# Finding the biaxial strain in its plane that gives AlPN2 (single layer) a chosen electron affinity

At which biaxial strain in its plane does the electron affinity of AlPN2 (single layer) equal 4.47 eV, within 0.01 eV? Calculations with PBE in ABINIT 10.8.3 settle it. Only -0.8, 0, +0.8 and +1.6 % can be used. Other settings are not available for runs.

The search starts at -0.8 %. The result is 4.31 eV.

No setting lies past the one used first. That first value was too low. The search can therefore move in one direction only. It moves to +0.8 %, which gives 4.42 eV.

The last two runs suggest, on a straight line, a setting of about +1.53 %. The nearest available one is +1.6 %. At +1.6 %, the value is 4.48 eV.

This is within the tolerance. The search ends.